## Finding the biaxial strain in its plane that gives MgAl2H8 (single layer) a chosen band gap

We seek the biaxial strain in its plane at which MgAl2H8 (single layer) has a band gap of 5.958 eV, to within 0.009 eV, and determine it with HSE06 calculations in Quantum ESPRESSO 7.5. Before these calculations were made, the structures were relaxed with r2SCAN, a different method. Only a discrete set of settings can be examined here, namely 0, +0.5, +1 and +1.5 %.

Starting at 0 %, we find 6.014 eV. The first run used a setting at one end of the available range, and its value came out too high. Only the settings on one side of it therefore remain, and the next is +1 %, which gives 5.897 eV. A linear estimate from the last two runs places the target near +0.48 %. We take the nearest available setting, +0.5 %, and obtain 5.955 eV. This lies within the tolerance of the target, so the search ends after three runs.